**Finding the biaxial strain in the (0001) plane that gives Ti2AlCuO6 (R3) a chosen volume per atom**

The task is to find the biaxial strain in the (0001) plane at which the volume per atom of Ti2AlCuO6 (R3) reaches 10.00 Å³, within 0.02 Å³. Calculations with PBEsol in VASP answer it. Settings are fixed in advance. They are -1.2, 0, +1.2 and +2.4 %, and runs are possible at these only.

At 0 %, the first calculation gives 9.72 Å³.

The value so far is too low. It is known that stretching a crystal usually gives it more volume. The next setting is therefore +1.2 %. It gives 9.86 Å³.

The last two runs define a straight line. It meets the target near +2.4 %. The run is made at +2.4 %, the nearest setting, and gives 9.99 Å³.

The result meets the target of 10.00 Å³ within the tolerance. The search stops after three runs.